# MoS2 (P6_3/mmc): control of the mean nearest-neighbour distance by variation of the biaxial strain in the (0001) plane

The biaxial strain in the (0001) plane at which the mean nearest-neighbour distance of MoS2 (P6_3/mmc) reaches 2.419 Å, within 0.001 Å, is determined from calculations with r2SCAN+D3(BJ)-ATM in the unnamed plane-wave code. Runs are possible at 0, +0.75, +1.5 and +2.25 % only, and no other settings were considered.

A first run at +1.5 % gives 2.414 Å. Because stretching a crystal usually moves its atoms apart, and the current value is too low, the search was moved to +2.25 %. There, 2.420 Å was obtained. The target value, 2.419 Å, is thus reached within the tolerance, and the search was stopped.